Using PBEsol in SIESTA, we calculate the maximum atomic spin moment of 14 crystals of space group P4mm one by one until one reaches 0.97 μB, within 0.10 μB. The crystal structures were relaxed beforehand with PBE, a different method from the one used for the values here. The following table collects the density of states near the Fermi level of the candidates from earlier calculations.

| candidate | DOS within 0.2 eV of the Fermi level (states/eV per atom) |
|---|---|
| Fe2Pd3Pt3 | 0.9 |
| SrMn2Si2 | 0.6 |
| TiVMnCo | 0.9 |
| Fe2Ag3Pd3 | 1.3 |
| FeNi | 0.8 |
| FeCo2Pd | 0.9 |
| VSi2BiS2 | 0.5 |
| Fe2Co3Ag3 | 0.8 |
| FePdRh2 | 1.5 |
| VInSi2S2 | 0.5 |
| Mn2Fe2Ni5Pt | 1.0 |
| FeCo3Ni3Pt | 1.1 |
| Fe2Ni3Ag3 | 1.2 |
| Cd3CoAgAu3 | 0.6 |

To choose among the candidates, we use what earlier results for crystals of space group P4mm show: a higher density of states near the Fermi level mostly comes with a larger maximum atomic spin moment.

The search starts with Cd3CoAgAu3, which gives 1.52 μB. Since the result lies above the target, we turn to a crystal with a lower density of states near the Fermi level. This is VSi2BiS2, at 0.5 states/eV per atom, and it gives 1.00 μB. This crystal is the one that was looked for, so the search ends here.